For Ga2TeSe (P3m1), the task is to find the biaxial strain in the (0001) plane at which the strain normal to the plane equals 1.0 % to within 0.1 %. The runs below are PBE+D3(BJ) calculations done in GPAW. The set of allowed settings is limited to -1.6, -0.8, +0.8 and +1.6 %.

As a starting point, we take +1.6 %. The result is -1.1 %.

At this point the value is too low. It is known that a crystal that is stretched in a plane usually gets thinner across it, so the search moves to -0.8 %. The result there is 0.5 %.

The last two runs define a straight line, which crosses the target at about -1.55 %. At -1.6 %, the nearest available setting, the result is 1.0 %.

That is close enough to 1.0 %, and no further runs are needed.